**The mean nearest-neighbour distance of crystals of space group P4mm and the search for a target value**

The aim is to find which of 10 crystals of space group P4mm has a mean nearest-neighbour distance of 1.9634 Å, within 0.0200 Å. The mean nearest-neighbour distance is calculated for one candidate at a time, with rSCAN in VASP. For all candidates, the mean atomic mass is known in advance. It is listed in the following table.

| candidate | mean atomic mass (u) |
|---|---|
| Cs2Na2TeS | 79 |
| TiSbO3 | 44 |
| ZrSnO3 | 52 |
| NbSnPb2O6 | 72 |
| RuSbO3 | 54 |
| Ba2TiSnO6 | 54 |
| ZrTiSn2O6 | 47 |
| Sr2ZrTiO6 | 41 |
| AlCuIrRu | 96 |
| ZrTiPb2O6 | 65 |

The choice of candidates rests on earlier results for crystals of space group P4mm. In these, the mean nearest-neighbour distance is mostly larger where the mean atomic mass is higher.

The search starts with ZrTiSn2O6, which gives 1.9934 Å. Since the result is too high, TiSbO3 is chosen next for its lower mean atomic mass of 44 u. It yields 1.9656 Å. This value is within the tolerance. The search thus ends after two runs with this crystal.